## Biaxial strain in the (110) plane as a route to a target density in Si3Ge (P-4m2)

To find the biaxial strain in the (110) plane that brings the density of Si3Ge (P-4m2) to 3.01 g/cm³ within 0.01 g/cm³, runs with PBE in GPAW 26.7.0 are made at several settings. Runs could be performed at 0, +1.2, +2.4 and +3.6 % and at no other settings.

The search begins at 0 %, which gives 3.06 g/cm³.

Here the value was too high, and stretching a crystal usually lowers its density. The next setting chosen on that basis was +2.4 %, giving 2.97 g/cm³.

By a linear estimate from the last two runs, the target lies at about +1.3 %. At +1.2 %, the nearest setting available, the value is 3.02 g/cm³.

That result is within the tolerance, and no further runs were needed.

The runs described above are collected in the table below, in the order in which they were carried out.

```
strain (%),density (g/cm³)
0,3.06
2.4,2.97
1.2,3.02
```